This section determines the biaxial strain in the (110) plane at which Al2CdS4 (I-4) has a density of 3.05 g/cm³, within 0.01 g/cm³, using r2SCAN in VASP 6.6.1. For this search, the permitted settings are -1.2, 0, +1.2 and +2.4 % and no others.

The first run, at 0 %, gives 3.08 g/cm³. Because stretching a crystal usually lowers its density, a value that is too high calls for a move toward +2.4 %. The run there gives 2.98 g/cm³.

Drawing a straight line through the last two results puts the target near +0.7 %, so the next run is at +1.2 %. It gives 3.03 g/cm³. The search ends without a match. Between 0 % and +1.2 %, which are neighbours among the available settings, the target of 3.05 g/cm³ is bracketed, yet both results miss the tolerance. The nearer one belongs to +1.2 % (3.03 g/cm³), and linear interpolation puts the target at about +0.7 %.